This entry determines the biaxial strain in the (100) plane at which the mean nearest-neighbour distance of InGe2SbTe5 (Cm) reaches 2.8221 Å, within 0.0010 Å, using PBE calculations in CP2K 2026.2. The data cover the settings 0, +1.5, +3 and +4.5 % and no others.

A first calculation at +1.5 % returns 2.8181 Å. This is too low. A single run does not show which way to go, so a second run is made at +3 %. It gives 2.8102 Å. The last step went the wrong way, so the next run is on the other side, at 0 %. It gives 2.8254 Å. No setting meets the target. Neighbouring settings 0 % and +1.5 % give results on either side of 2.8221 Å, both outside the tolerance. Of the two, 0 % comes closest with 2.8254 Å, and a linear interpolation places the target at about +0.7 %.